## Finding the biaxial strain in the (0001) plane that gives Ru (hcp) its target basal-plane Drude plasma energy

We want the biaxial strain in the (0001) plane at which the basal-plane Drude plasma energy of Ru (hcp) comes to 8.2 eV, give or take 0.1 eV. Calculations with PBEsol in Quantum ESPRESSO should tell us. We can run the calculations at 0, +1, +2 and +3 % and at no other settings.

At 0 %, the first result is 8.5 eV. Run one was already at the end of the range, and the value was too high. That leaves one direction to go, so the next run used +2 %. Result: 8.2 eV. That result is within the tolerance, which wraps up the search after two runs.